At which strain along [010] under uniaxial stress does the band gap of WMoSe4 (Pmmn) come to 0.703 eV, within 0.005 eV? We determine this with LDA in VASP 6.6.1. Before these calculations, the crystal structures are relaxed with PBE+D3(BJ). The available settings are -1, -0.5, 0, +0.5 and +1 %, and no others.

The search begins at 0 %, where the result is 0.743 eV. The result exceeds the target, but one run alone does not indicate the direction. A second run at -0.5 % gives 0.718 eV. Drawing a straight line through the last two results, we expect the target at about -0.80 %. The nearest setting, -1 %, yields 0.693 eV. The search ends without a match. Between -1 % and -0.5 % the results pass 0.703 eV, but neither is close enough. The best of them is -1 %, which gives 0.693 eV. Interpolating linearly between the two results gives roughly -0.80 % for the target.